Among 12 crystals that contain thallium, a crystal with a density of 5.979 g/cm³ is sought, with a tolerance of 0.200 g/cm³. Each candidate is calculated in turn, using PBE in GPAW 26.7.0. The following table lists the mean atomic mass, which is known for every candidate.

| candidate | structure | mean atomic mass (u) |
|---|---|---|
| AlTl2 | I4/mmm | 145 |
| Mg10GaTl | C2 | 43 |
| LaTlCdMoO6 | F-43m | 65 |
| InTl | Imma | 160 |
| Ca3TlN | Pm-3m | 68 |
| TlSe | I4/mcm | 142 |
| CrTlS2 | R3m | 80 |
| GaTlSe2 | I222 | 108 |
| TlBiTeSe | P4/mmm | 155 |
| LiTlSnSb2 | P-4m2 | 115 |
| TiTl2F6 | P-3m1 | 63 |
| TlBiS2 | R-3m | 119 |

Earlier results for crystals that contain thallium show that those with a higher mean atomic mass mostly have a higher density. This guides the choice of candidates.

The search starts with AlTl2, which gives 8.984 g/cm³. The result is above the target. The next candidate, CrTlS2, has a lower mean atomic mass of 80 u and gives 6.060 g/cm³. The target was 5.979 g/cm³, and this result lies within the tolerance. This crystal is therefore the one that was sought.